Finding a crystal among films that contain germanium that has the wanted ionisation energy

Question: which of 13 films that contain germanium reaches an ionisation energy of 9.5 eV, to within 0.2 eV? Candidates are run one after another with HSE06@PBE in GPAW 26.7.0. All geometries were relaxed with r2SCAN first, and the values here were calculated on those.

From earlier calculations, the candidates have the following values of band gap:

```
candidate        crystal structure                              film  band gap (eV)
GeO2(101)                   rutile                             4.8 Å           5.27
LaTaSiGeO8(100)              I-4m2                            10.4 Å           4.43
GeSnTe2(010)                    Cm                             6.4 Å           0.88
Ge2SnN4(010)                P2_1/m                             6.4 Å           1.69
SiGe3(11-20)                   R3m                   7.9 Å, H-capped           1.79
GeSnO4(010)                   Cmmm                            10.0 Å           2.54
Si2Ge2F(0001)                    –  13 Å, H-capped, F at the surface           1.15
GeTe(11-20)                    R3m                             8.4 Å           1.05
ZrSiGe2O8(100)                Cmmm                             9.3 Å           2.73
Ge2SnO6(001)                  C2/c                             7.9 Å           2.67
SiGeO4(010)                   Cmmm                             6.1 Å           4.51
SiGe4(100)                    C2/m                  17.2 Å, H-capped           1.29
Al4GeO8(001)                  C2/m                            15.2 Å           3.94
```

Among films that contain germanium, a larger band gap has mostly gone with a higher ionisation energy in earlier results, and the search uses that as a guide.

The search begins with SiGe3(11-20), at 4.8 eV. Too low. We move to a larger band gap and try GeO2(101) (5.27 eV), which gives 9.5 eV. With 9.5 eV, GeO2(101) reaches the target. It took two runs.